# Selecting from crystals of space group I-42m that contain selenium by transverse speed of sound

Which of the 13 crystals of space group I-42m that contain selenium reaches a transverse speed of sound of 1.759 km/s, within 0.020 km/s? To answer this, PET-OMAD-S calculations in UPET are run for one candidate at a time. Earlier calculations give the volume per atom of each candidate, as listed below.

| candidate | volume per atom (Å³) |
|---|---|
| Cu2ZnSnSe4 | 22.6 |
| LiZn2InSe4 | 23.9 |
| Mg2AlCuSe4 | 23.6 |
| AlAgHg2Se4 | 26.3 |
| AlCd2AgSe4 | 26.1 |
| Mg2AlAgSe4 | 25.1 |
| InCd2AgSe4 | 27.7 |
| Zn4TeSeS2 | 22.0 |
| GaCd2AgSe4 | 26.2 |
| CdAg2SiSe4 | 25.0 |
| TlCd2AgSe4 | 28.3 |
| Zn2AlAgSe4 | 23.2 |
| ZnCu2GeSe4 | 21.4 |

For crystals of space group I-42m that contain selenium, earlier results point to a link: a larger volume per atom usually comes with a lower transverse speed of sound. The search uses this as a guide.

The first candidate is Zn2AlAgSe4, with a transverse speed of sound of 2.135 km/s.

With the result too high, AlCd2AgSe4 is chosen for its larger volume per atom of 26.1 Å³. It yields 1.772 km/s.

This crystal is the one the search was looking for, found after two runs.